**Finding a target maximum zone-centre phonon frequency without LO shift among crystals of space group R-3m**

Sought here is a crystal among 12 crystals of space group R-3m with a maximum zone-centre phonon frequency without LO shift of 503 cm⁻¹, within 20 cm⁻¹. Values come from MACE-MPA-0+D3(BJ) in MACE 0.3.16, one candidate at a time. Earlier calculations give the mean nearest-neighbour distance of each candidate:

| candidate | mean nearest-neighbour distance (Å) |
|---|---|
| LiInS2 | 2.6243 |
| Si4BiSb3O14 | 1.9227 |
| MgGeN2 | 2.0907 |
| Bi2Te2S | 3.0131 |
| K2BrCl | 3.1875 |
| NiCl2 | 2.3849 |
| NaCrO2 | 2.1274 |
| NaCoO2 | 2.0532 |
| As2Te2Se | 2.8031 |
| Sb2Te2Se | 2.9852 |
| P2Te2Se | 2.6901 |
| HfIN | 2.4362 |

For crystals of space group R-3m, a larger mean nearest-neighbour distance has mostly gone with a lower maximum zone-centre phonon frequency without LO shift in earlier results. The choice is guided by that.

A first calculation, for Bi2Te2S, returns 220 cm⁻¹. Too low. Turning to a smaller mean nearest-neighbour distance, the next candidate is NiCl2 (2.3849 Å), which gives 254 cm⁻¹. Below target, so the search moves to a smaller mean nearest-neighbour distance: Si4BiSb3O14 at 1.9227 Å gives 701 cm⁻¹. From the last two results, a straight line points to a mean nearest-neighbour distance near 2.1274 Å. Running NaCrO2, at 2.1274 Å, gives 513 cm⁻¹. That matches the target of 503 cm⁻¹, so this is the crystal the search was looking for. Total: four runs.